**The transverse speed of sound across crystals of space group P-6 and the search for a match**

Among 10 crystals of space group P-6, we look for one with a transverse speed of sound of 2.4 km/s, within 0.1 km/s, calculating the transverse speed of sound with SevenNet-0 in SevenNet 0.13.0 for one candidate at a time. For guidance we list the known mean atomic mass of each candidate:

```
candidate     mean atomic mass (u)
Ti3Co3SiGe2                     55
Hf2Co12P7                       61
NaMgPt4                        138
Ta3Co3SiGe2                     99
TiTa2Nb2MoN6                    65
Ba2ZnS3                         73
HfTaVN3                         75
MgAuPt4                        167
TaNbC2                          74
Ta2NbN3                         83
```

We are guided by earlier results for crystals of space group P-6, in which a higher mean atomic mass mostly came with a lower transverse speed of sound.

1. For Ti3Co3SiGe2, the first candidate, we obtain 2.7 km/s.
2. The result exceeds the target, which points to a higher mean atomic mass. We therefore take HfTaVN3 (75 u) and obtain 2.2 km/s.
3. Drawing a straight line through the last two points, we expect the target at a mean atomic mass of roughly 67 u. TiTa2Nb2MoN6, at 65 u, is the nearest of those remaining and gives 2.4 km/s.

This is close enough to 2.4 km/s to satisfy the tolerance, and we take this crystal as the result.